### Search among crystals that contain boron for a target minimum optical phonon frequency

The minimum optical phonon frequency is calculated with PBE in CP2K for one candidate at a time, until one of 10 crystals that contain boron gives 97.25 cm⁻¹ within 6.00 cm⁻¹. For each candidate, the bulk modulus from previous calculations is shown in the table below.

| candidate | bulk modulus (GPa) |
|---|---|
| BP (wurtzite) | 161.4 |
| B2SbAs (P-4m2) | 108.7 |
| AlBSbAs (R3m) | 75.0 |
| InBP2 (P-4m2) | 91.7 |
| B3SbAsP (P3m1) | 121.9 |
| AlB2SbP2 (P3m1) | 99.0 |
| B3BiSbAs (P3m1) | 93.2 |
| TaB2 (P6/mmm) | 303.9 |
| InBN2 (P-4m2) | 201.5 |
| AlB2PN2 (P3m1) | 200.0 |

The choice is guided by a trend seen in earlier results for crystals that contain boron: the bulk modulus and the minimum optical phonon frequency mostly rise together.

A minimum optical phonon frequency of 71.21 cm⁻¹ is obtained for B3BiSbAs, the first candidate.

Too low. A higher bulk modulus is chosen next, that of B2SbAs (108.7 GPa), which yields 156.40 cm⁻¹.

A straight line through the last two results puts the target at a bulk modulus of about 97.9 GPa. AlB2SbP2 comes nearest among those left (99.0 GPa) and gives 100.47 cm⁻¹.

This crystal is therefore the one that was sought, and the search ends.